The question is which biaxial strain in the (001) plane brings the density of HfSiSn2O8 (Cmmm) to 6.55 g/cm³, within 0.02 g/cm³. Calculations with PBE in SIESTA 5.4.2 answer it. Runs are possible only at -1.5, 0, +1.5 and +3 %.

Starting at −1.5 % yields 6.99 g/cm³. The value so far is too high. It is known that stretching a crystal usually lowers its density. This points to +1.5 %. The run there gave 6.71 g/cm³. A straight line through the last two runs reaches the target near +3.2 %. The nearest available setting is +3 %. It gives 6.56 g/cm³. This is close enough to 6.55 g/cm³. The search is complete.